### Selecting a candidate by shear modulus from crystals of the Cu3Au type

Question: which of 15 crystals of the Cu3Au type has a shear modulus of 105.4 GPa, within 4.0 GPa? The shear modulus is calculated for one candidate at a time with WC in SIESTA.

From earlier calculations, the mean nearest-neighbour distance of each candidate is:

```
candidate,mean nearest-neighbour distance (Å)
CuAu3,2.8194
NbZn3,2.7344
TiZn3,2.7153
FeAu3,2.8399
InPt3,2.8348
Li3Cu,2.7464
Pt3Ru,2.7485
BaIn3,3.4936
VZn3,2.6522
Pd3Pt,2.7510
Pd3Ru,2.7243
ZnAg3,2.8337
NiAu3,2.8012
PdPt3,2.7648
Ni3Ru,2.5111
```

As earlier results for crystals of the Cu3Au type show, a larger mean nearest-neighbour distance usually means a lower shear modulus. Candidates are chosen with this in mind.

1. Pd3Ru was calculated first and gives 97.4 GPa.
2. Since the result falls short, VZn3 is chosen for its smaller mean nearest-neighbour distance of 2.6522 Å. Result: 80.5 GPa.
3. The result for VZn3 moved away from the target, against the rule of thumb, so mean nearest-neighbour distance is not all that counts. The search continues. With the result too low, the search moves to Ni3Ru, whose mean nearest-neighbour distance is 2.5111 Å, a smaller value. It yields 102.7 GPa.

Since this crystal fits, the search stops after three runs.